## The Young's modulus of crystals of space group Imma that contain oxygen and the choice of a crystal

The question is which of 8 crystals of space group Imma that contain oxygen has a Young's modulus of 224.7 GPa, within 2.0 GPa. The Young's modulus is calculated with SevenNet-0 in SevenNet, one candidate at a time.

Earlier calculations give the mean nearest-neighbour distance of each candidate, as listed in the table below.

| candidate | mean nearest-neighbour distance (Å) |
|---|---|
| AlInO3 | 1.96 |
| BaZrTi2O7 | 2.04 |
| AlGaO3 | 1.86 |
| LaAlO3 | 2.03 |
| YAlO3 | 1.98 |
| SrPbO3 | 2.26 |
| ScAlO3 | 1.93 |
| MgZnGeO4 | 1.89 |

For crystals of space group Imma that contain oxygen, earlier results show that a larger mean nearest-neighbour distance mostly goes with a lower Young's modulus, and this guides the choice.

The search starts with AlGaO3, which gives 263.6 GPa. Since the result is too high, YAlO3 is taken next, with its larger mean nearest-neighbour distance of 1.98 Å. It gives 224.2 GPa. This crystal is therefore the one sought, found after two runs.